**On the pressure required for a given volume per atom of LaAsO4 (I4_1/amd)**

The task is to find the pressure at which the volume per atom of LaAsO4 (I4_1/amd) reaches 13.070 Å³, within 0.070 Å³. This is answered by calculations with LDA in the unnamed plane-wave code. Runs are possible at 0, 4, 8, 12 and 16 GPa, and at no intermediate or other setting.

Starting at 8 GPa, the calculation gives 13.635 Å³. The result so far is too high, and since pressure lowers the volume per atom, the setting 16 GPa is the appropriate next step. It gives 13.067 Å³. The result agrees with the target of 13.070 Å³ within the tolerance, so the search is complete after two runs. An interpolation between the runs places the exact value of 13.070 Å³ at about 15.96 GPa.